This section searches 8 films with (10-10) faces that contain nitrogen for an electron affinity of 4.80 eV within 0.07 eV, calculating one candidate at a time with LDA in CP2K 2026.2. The geometries on which these values rest were obtained by relaxation with PBEsol. The following table lists the candidates together with their band gap, taken from earlier calculations.

<table>
<tr><th>candidate</th><th>crystal structure</th><th>film</th><th>band gap (eV)</th></tr>
<tr><td>AlGa2N3(10-10)</td><td>–</td><td>8 Å, Al at the surface</td><td>1.8</td></tr>
<tr><td>ScGaN2(10-10)</td><td>R-3m</td><td>5.4 Å</td><td>0.9</td></tr>
<tr><td>GaN(10-10)</td><td>–</td><td>8 Å, Ga at the surface</td><td>1.6</td></tr>
<tr><td>Sc2Al3InN6(10-10)</td><td>P31m</td><td>14.8 Å</td><td>2.1</td></tr>
<tr><td>AlN(10-10)</td><td>wurtzite</td><td>5.4 Å</td><td>2.7</td></tr>
<tr><td>Ga2InN3(10-10)</td><td>–</td><td>8 Å, In at the surface</td><td>0.3</td></tr>
<tr><td>In6PN5(10-10)</td><td>P31m</td><td>5.5 Å</td><td>0.7</td></tr>
<tr><td>Ga2BN3(10-10)</td><td>–</td><td>8 Å, B at the surface</td><td>2.2</td></tr>
</table>

Among films with (10-10) faces that contain nitrogen, a larger band gap has mostly gone with a smaller electron affinity in earlier results, and the choice is made accordingly. The first calculation, for Sc2Al3InN6(10-10), yields an electron affinity of 2.39 eV. This is too low, so a crystal with a smaller band gap is taken next: Ga2InN3(10-10), with a band gap of 0.3 eV. It gives 4.83 eV. Since this crystal matches the target of 4.80 eV, the search concludes with it.